Among 15 crystals of two elements, we search for one whose elastic constant C12 equals 32 GPa to within 7 GPa. Each candidate is calculated in turn with PW91 in GPAW 26.7.0. The volume per atom of every candidate is already known from earlier calculations and is collected below.

| candidate | structure | volume per atom (Å³) |
|---|---|---|
| ZnO | zinc blende | 12.2 |
| YPt3 | Cu3Au type | 17.5 |
| AlN | wurtzite | 10.7 |
| CdTe | wurtzite | 35.8 |
| InP | zinc blende | 26.2 |
| PtMo3 | Cu3Au type | 15.6 |
| InN | wurtzite | 15.9 |
| MgO | rock salt | 9.6 |
| InN | zinc blende | 15.9 |
| Li3Pb | Fm-3m | 18.8 |
| NiMo3 | Cu3Au type | 14.5 |
| BN | wurtzite | 5.9 |
| YPb3 | Cu3Au type | 29.1 |
| CdO | zinc blende | 16.8 |
| GaN | wurtzite | 12.1 |

Among crystals of two elements, a larger volume per atom has mostly gone together with a lower elastic constant C12 in earlier results, and the search makes use of this. Starting with GaN, we obtain an elastic constant C12 of 130 GPa. Being above the target, this result leads us to InP, which has a larger volume per atom of 26.2 Å³. The calculation returns 47 GPa. A linear estimate from the last two results suggests a volume per atom near 28.7 Å³. The closest remaining candidate is YPb3, with 29.1 Å³, which yields 48 GPa. Contrary to the expected tendency, YPb3 lies further from the target. The volume per atom alone does not decide the outcome, and we continue. As the value is too high, the next candidate should have a larger volume per atom. For CdTe, with 35.8 Å³, the calculation gives 29 GPa. The search thus ends with this crystal, which matches the target of 32 GPa within the tolerance. In total it took four runs.